# The minimum optical phonon frequency of crystals that contain antimony and the search for a target value

We look among 13 crystals that contain antimony for one with a minimum optical phonon frequency of 153.2 cm⁻¹, within 3.0 cm⁻¹. The minimum optical phonon frequency is calculated with r2SCAN in the unnamed plane-wave code, one candidate after another.

Earlier calculations provide the bulk modulus of every candidate. These values are collected in the following table.

```
candidate              bulk modulus (GPa)
Ga2SbAs (P-4m2)                        61
Al4Sb3As (P-43m)                       60
SrBiSbO6 (P312)                        91
CuPdSnSb (P3m1)                       101
ScPtSb (half-Heusler)                 124
Y4Bi3Sb (Pm-3m)                        60
Ga4SbAs2P (P3m1)                       68
Al4SbAsP2 (Cm)                         75
FeSbI (Pmn2_1)                         71
CuAgSb2 (P-3m1)                        78
GaIn3Sb2As2 (P-4m2)                    52
Al2GaInSb4 (Pmm2)                      52
Na6BiSb (P-6m2)                        20
```

To guide the choice, we rely on earlier results for crystals that contain antimony: in these, a higher bulk modulus is mostly found together with a higher minimum optical phonon frequency.

For GaIn3Sb2As2, the first candidate, the calculation yields 28.9 cm⁻¹.

Since the value is too low, we choose ScPtSb, which has a higher bulk modulus of 124 GPa. The calculation yields 153.7 cm⁻¹.

This crystal therefore meets the target of 153.2 cm⁻¹ within the tolerance, and the search ends after two runs.